This memo sets out a search for the strain along [110] under uniaxial stress giving Ti2N (rutile) a uniaxial stress of 5.4 GPa within 0.6 GPa, using HSE06 calculations in the unnamed plane-wave code. Runs are limited to -1.5, -0.75, +0.75 and +1.5 %, and no intermediate settings are available.

A first calculation at +0.75 % yields 2.9 GPa. Because more stretching needs more tensile stress, a value that is too low points towards +1.5 %. That setting is run next and yields 5.7 GPa.

This meets the target of 5.4 GPa within tolerance. The search is complete after two runs. Interpolated between runs, the setting for exactly 5.4 GPa is approximately +1.420 %.